**A target minimum direct gap among sheets that contain gallium**

The question here is which of 15 sheets that contain gallium has a minimum direct gap of 1.301 eV, within 0.040 eV. The minimum direct gap is calculated for one candidate at a time with r2SCAN+D3(BJ) in VASP. Each candidate's mean nearest-neighbour distance has been calculated before, and the table below summarizes these results.

\begin{tabular}{lrr}
\hline
candidate & form & mean nearest-neighbour distance (Å) \\
\hline
Ga4In2Se3S3 & 2 layers & 2.407 \\
GaInSeS & parallel, Se over a hollow & 2.491 \\
GaSe & 4 layers & 2.445 \\
GaInTeSe & 3 layers & 2.633 \\
Ga2InTeSe2 & 2 layers & 2.531 \\
Ga2In4TeSe5 & single layer & 2.582 \\
GaInTe2 & turned 180°, Te over In & 2.684 \\
GaIn3Se4 & single layer & 2.571 \\
GaIn3Se2S2 & 2 layers & 2.492 \\
GaSb3Te2Se4 & 2 layers & 2.733 \\
GaIn3Te4 & single layer & 2.727 \\
Ga3In3Te2Se4 & 2 layers & 2.563 \\
Ga4SeS3 & 3 layers & 2.347 \\
Ga2TeS & single layer & 2.463 \\
Ga5InTe6 & 2 layers & 2.575 \\
\hline
\end{tabular}

In earlier results for sheets that contain gallium, crystals whose mean nearest-neighbour distance is larger mostly have a minimum direct gap that is smaller, which serves as a guide for the selection. Starting the search, Ga2InTeSe2 is calculated first and gives 1.415 eV. Since the result lies above the target, a crystal with a larger mean nearest-neighbour distance is taken next: Ga3In3Te2Se4, at 2.563 Å, which gives 1.457 eV. For Ga3In3Te2Se4 the value moved away from the target, which the rule of thumb did not predict. The mean nearest-neighbour distance therefore does not decide the outcome alone, and the search continues. With the last result too high, Ga2In4TeSe5 is chosen next for its larger mean nearest-neighbour distance of 2.582 Å. Its calculation gives 1.522 eV. Here the rule of thumb fails: Ga2In4TeSe5 moves the result away from the target, showing that the mean nearest-neighbour distance alone does not determine it. The workflow continues with another candidate. Since the result lies above the target, a crystal with a larger mean nearest-neighbour distance is taken next: GaInTe2, at 2.684 Å, which gives 1.304 eV. With this value the crystal meets the requirement, and no further candidates need to be calculated.